This search uses Stillinger-Weber in LAMMPS to find the share of Cd replaced by Zn at which HgCdTe2 (P3m1) reaches a mean nearest-neighbour distance of 2.7577 Å within 0.0060 Å. Keep in mind that the search is limited to the settings 0, 25, 50, 75 and 100 %, because runs can only be carried out at these.

We begin at 0 % and obtain 2.7998 Å. We started at the edge of the range of settings. That result was too high, which left only the settings on one side as candidates. Of these, 25 % came next, with a result of 2.7580 Å. That is close enough to the target of 2.7577 Å, and no further runs were needed. In total the search took two runs.